We search among 10 crystals of space group P4/mmm for one with a bulk modulus of 138.42 GPa within 7.00 GPa, computing one candidate at a time with PET-OMat-S in UPET.

For each candidate, the volume per atom is known from earlier calculations. The table lists these values.

| candidate | volume per atom (Å³) |
|---|---|
| CaZnSn2 | 24.7 |
| Al2NiRu | 12.9 |
| ZrTaSi2 | 18.2 |
| FeCu | 11.8 |
| HfWO4 | 10.8 |
| Ti2MnIr | 14.1 |
| CoNi2Pt3 | 13.4 |
| GaAlN2 | 9.1 |
| Mg3SnTe2S2 | 24.6 |
| In4NiAu | 22.3 |

Among crystals of space group P4/mmm, a larger volume per atom has mostly gone together with a lower bulk modulus in earlier results, and the search makes use of this.

The first candidate is Ti2MnIr, and its bulk modulus comes out as 203.71 GPa. The result lies above the target. We move to a larger volume per atom and choose In4NiAu (22.3 Å³), which yields 59.86 GPa. A linear estimate from the last two results places the target near a volume per atom of 17.8 Å³. We take ZrTaSi2, the closest remaining candidate at 18.2 Å³, and obtain 134.65 GPa. That is within the tolerance, so the search has found its crystal.